At which biaxial strain in the (0001) plane does the density of ZnHgSe2 (P3m1) reach 6.558 g/cm³, within 0.009 g/cm³? To answer this, calculations with SevenNet-0 in SevenNet are run at several settings. The calculations, however, can only be carried out at -0.8, 0, +0.8 and +1.6 %, and at no other settings.

We begin at 0 %, where the calculation yields 6.497 g/cm³. The result up to this point is too low. It is known that stretching a crystal usually lowers its density, so the setting has to be shifted accordingly, and with -0.8 % the calculation gives 6.561 g/cm³. With this result inside the tolerance, the search stops, having taken two runs in total. If we interpolate between the calculated points, the value of exactly 6.558 g/cm³ corresponds to roughly -0.762 %.